Question: which of 14 crystals of space group P3m1 has a maximum zone-centre phonon frequency without LO shift of 492 cm⁻¹, within 10 cm⁻¹? The maximum zone-centre phonon frequency without LO shift is calculated for one candidate at a time with PBEsol in VASP 6.6.1. Earlier calculations give the bulk modulus for every candidate, as listed below.

| candidate | bulk modulus (GPa) |
|---|---|
| Ga6Sb3AsP2 | 61.8 |
| HfCdN2 | 183.7 |
| BeCd2Te3 | 45.0 |
| MnFeNi | 279.6 |
| MgZn2CdO4 | 126.3 |
| ZrHf3Al2C2 | 142.0 |
| Cd3HgTeSe3 | 48.7 |
| Zn3BeS4 | 81.9 |
| In3P2N | 77.1 |
| Al2BSb3 | 61.5 |
| MgSnN2 | 122.8 |
| B2SbAs | 119.5 |
| LaYS3 | 66.3 |
| Ga2InP3 | 76.5 |

Within crystals of space group P3m1, the bulk modulus and the maximum zone-centre phonon frequency without LO shift have tended to rise together: those with a higher bulk modulus mostly have a higher maximum zone-centre phonon frequency without LO shift. This informs the choice.

Ga6Sb3AsP2 was calculated first and gives 349 cm⁻¹. The value is below target. A higher bulk modulus should help, so B2SbAs (bulk modulus 119.5 GPa) was run next and gives 671 cm⁻¹. Linear estimate from the last two results: a bulk modulus of about 87.4 GPa. The closest candidate left is Zn3BeS4, at 81.9 GPa, which yields 581 cm⁻¹. That is too high, so a crystal with a lower bulk modulus is next: LaYS3, with a bulk modulus of 66.3 GPa. It gives 288 cm⁻¹. Drawing a straight line through the last two points places the target near a bulk modulus of 77.2 GPa. In3P2N (77.1 GPa) is nearest among those left and gives 491 cm⁻¹. Since this crystal fits, the search stops after five runs.